This search looked for a crystal among 12 films that contain sulfur whose ionisation energy was 5.69 eV to within 0.05 eV. Each candidate was calculated separately with HSE06 in VASP 6.6.1. The geometries had been relaxed with a different method, PBE, prior to these calculations.

For each candidate, band gap was available from earlier calculations and is shown here.

```
candidate         crystal structure    film  band gap (eV)
Ba2ScTaS6(11-20)                R-3   7.1 Å           2.34
MgMnS2(010)                      Cm   7.3 Å           2.50
Pb5TeS4(010)                   C2/m   6.5 Å           0.72
Zn3Te2S(100)                  I-4m2   6.3 Å           2.30
HfPbS3(010)                    Pnma   5.7 Å           2.60
Mg5Te2S3(100)                 I-4m2   8.6 Å           2.97
ZnHg2SeS2(11-20)               P3m1   6.2 Å           2.00
Cd2SeS(11-20)                   R3m   4.3 Å           2.92
Sn2Pb3S5(010)                  C2/m   4.2 Å           2.26
CuSbS2(010)                    Pnma   9.6 Å           1.47
MgPbSeS(11-20)                  R3m   8.1 Å           2.67
BeS(110)                zinc blende  15.5 Å           3.77
```

For films that contain sulfur, earlier results indicated that ionisation energy mostly rose with band gap, with a larger band gap giving a higher ionisation energy. Candidates were chosen accordingly. The search began with Sn2Pb3S5(010), whose ionisation energy came out as 5.29 eV. Being too low, the value called for a crystal with a larger band gap. MgPbSeS(11-20), at 2.67 eV, was chosen and gave 5.71 eV. MgPbSeS(11-20) met the target with 5.71 eV, after two runs.